Candidates are taken from 10 crystals that contain phosphorus and calculated one by one with VASP 6.6.1 at the G0W0@PBE level, until one has a minimum direct gap within 0.040 eV of 1.371 eV. Crystal structures were relaxed with r2SCAN before these calculations.

Each candidate is listed with its known mean atomic mass.

| candidate | mean atomic mass (u) |
|---|---|
| Ga3Sb2P (Imm2) | 80.6 |
| GaB2PN2 (P3m1) | 25.1 |
| Al2Ga4As3P3 (Pm) | 54.2 |
| NiSi3P4 (I-42m) | 33.4 |
| Ga2AsP (Cm) | 61.3 |
| AlIn3As2P2 (Pmm2) | 72.9 |
| AlIn2AsP2 (P3m1) | 65.6 |
| B2AsP (P-4m2) | 31.9 |
| BPO4 (I-4) | 17.6 |
| GaIn2P3 (Imm2) | 65.4 |

In earlier results for crystals that contain phosphorus, mean atomic mass and minimum direct gap mostly move in opposite directions: a higher mean atomic mass means a smaller minimum direct gap. This informs which candidate is tried.

1. First calculated: Ga3Sb2P, with a minimum direct gap of 0.804 eV.
2. Since the value is below the target, AlIn3As2P2 is chosen for its lower mean atomic mass (72.9 u). Result: 1.118 eV.
3. Fitting a straight line to the last two points gives a mean atomic mass of about 66.7 u. AlIn2AsP2, at 65.6 u, is the nearest match left. It yields 1.264 eV.
4. Linear estimate from the last two results: mean atomic mass ≈ 60.2 u. Nearest remaining candidate: Ga2AsP (61.3 u), result 1.921 eV.
5. A straight line through the last two results puts the target at a mean atomic mass of about 64.9 u. Of the candidates left, GaIn2P3 comes nearest, at 65.4 u, and it gives 1.460 eV.

Status: no match. Expected mean atomic mass range, from the results so far and the search rule: 65.4 u to 65.6 u. Untried candidates in that range: none. Closest result: GaIn2P3, with 1.460 eV.